The question was what thickness of a film with (11-20) faces brings the ionisation energy of GaSb (wurtzite) to 4.60 eV, give or take 0.02 eV. I searched for the answer with PBE+D3 in CP2K. Before these calculations I had relaxed the crystal structures with LDA. Of all the settings, only 6.4, 8.5, 10.7 and 12.8 Å are open to me for runs.

I began with 6.4 Å, which gave 4.84 eV. The value from my first run was too high, and that run had used the last setting available in that direction. That left one side only, so I tried 8.5 Å and got 4.68 eV. I was heading the right way but hadn't reached the target, so I tried 10.7 Å next. The result was 4.59 eV. This meets the target of 4.60 eV within the tolerance, and I ended the search after three runs.

Here is the full list of runs, in the order I ran them.

\begin{tabular}{lr}
\hline
thickness (Å) & ionisation energy (eV) \\
\hline
6.4 & 4.84 \\
8.5 & 4.68 \\
10.7 & 4.59 \\
\hline
\end{tabular}